To identify the biaxial strain in the (001) plane giving a mean nearest-neighbour distance of 2.4615 Å (tolerance 0.0010 Å) for AlAs (zinc blende), we performed MACE-MPA-0 calculations in MACE 0.3.16 at several settings. Runs are available at -3, -2, -1 and 0 % and at no other settings.

At 0 %, the calculated value is 2.4762 Å. The current value is too high. As stretching a crystal usually moves its atoms apart, the appropriate next setting is -2 %, and this yields 2.4646 Å. From the last two runs, a linear estimate puts the target at approximately -2.5 %. At -3 %, the closest available setting, the value is 2.4590 Å. Neither -3 % nor -2 %, which are neighbours among the available settings, gives a result within the tolerance, although the target of 2.4615 Å lies between the two. The closer is -3 %, at 2.4590 Å. A straight-line estimate between the two results places the target at approximately -2.6 %.